To find a crystal with a volume per atom of 14.97 Å³, within 0.10 Å³, among 11 crystals that contain cobalt, the candidates are calculated successively with PBEsol in VASP. Known values of the mean atomic mass for all candidates are collected in the table below.

| candidate | structure | mean atomic mass (u) |
|---|---|---|
| Mn2Co3Au3 | P-4m2 | 109.70 |
| CoW2Mo | Heusler | 130.64 |
| Sr2CoWO6 | I4/m | 51.40 |
| Fe2CoCu | Pmmm | 58.54 |
| CoNiSb2O6 | P4mm | 45.71 |
| CoPtW6 | Pm-3 | 169.63 |
| Li2MnCoO4 | I-4m2 | 23.97 |
| Co6Ir | P-3m1 | 77.97 |
| CoPt3Si4 | Pm | 94.56 |
| MnCoNi5Os | Pmm2 | 74.70 |
| Al4CoNi3 | Pm | 42.87 |

For crystals that contain cobalt, earlier results suggest that a higher mean atomic mass usually accompanies a larger volume per atom, and the candidates are chosen with this in mind.

The search begins with CoW2Mo, whose volume per atom is calculated to be 14.35 Å³.

The result lies below the target. A candidate with a higher mean atomic mass is therefore selected, namely CoPtW6, at 169.63 u, and its calculation yields 15.04 Å³.

This crystal thus satisfies the criterion, and the search ends here.